The question here is which of 14 crystals that contain selenium has a density of 4.378 g/cm³, within 0.200 g/cm³. We calculate the density for one candidate at a time, using PBEsol in GPAW.

Each candidate's mean atomic mass is already available and is shown in the table.

```
candidate              mean atomic mass (u)
Be2Cd4Se3S3 (P3m1)                       67
Zn4TeSeS2 (P-4m2)                        67
GaAgTeSe (Cc)                            96
Zn2HgSe3 (I2_12_12_1)                    95
ZnCu2SnSe3S (P1)                         73
NaHfCuSe3 (Pnma)                         84
Ge3Bi2Te3Se3 (C2/m)                     114
Pb4Se3S (Imma)                          137
Mg4Se3S (P-43m)                          46
AlCuSeS (Cc)                             50
Ga2TeSe2 (P1)                            85
YAlSe3 (R32)                             71
Cu3SbSe4 (I-42m)                         79
Mg4Se3S (Cm)                             46
```

Among crystals that contain selenium, a higher mean atomic mass mostly goes with a higher density, according to earlier results. This guided which candidate to try next.

For Mg4Se3S (P-43m), the first candidate, the calculated density is 3.016 g/cm³.

The last result falls short, so we go to YAlSe3, where the mean atomic mass is higher (71 u). The calculation gives 4.847 g/cm³.

Since the value is too high, the next choice is Be2Cd4Se3S3, with a lower mean atomic mass of 67 u. Its result is 4.919 g/cm³.

Against expectation, Be2Cd4Se3S3 took us further from the target. The mean atomic mass is clearly not the only factor, so we keep searching. To bring the value down, we take AlCuSeS, which has a lower mean atomic mass (50 u). This gives 4.244 g/cm³.

This crystal is the one the search was after. Finding it took four runs in total.